Search over biaxial strain in the (0001) plane for a wanted minimum direct gap of AlGaIn2O6 (P-6m2)

The biaxial strain in the (0001) plane at which the minimum direct gap of AlGaIn2O6 (P-6m2) reaches 2.14 eV, within 0.01 eV, was determined by calculations with MS2 in GPAW. The crystal structures had been relaxed with PBEsol before these calculations were made. Calculations are restricted to the settings 0, +1.2, +2.4 and +3.6 %, and no others can be run.

At 0 %, the first run gave 2.38 eV. Since the first run already used an extreme setting and its value came out too high, the search could only continue in one direction. The next run was made at +1.2 %, which gave 2.29 eV. A straight line through the last two results gives about +3.2 % for the target. The nearest available setting is +3.6 %, which gave 2.14 eV. This agrees with the target of 2.14 eV within the tolerance. In total, three runs were made.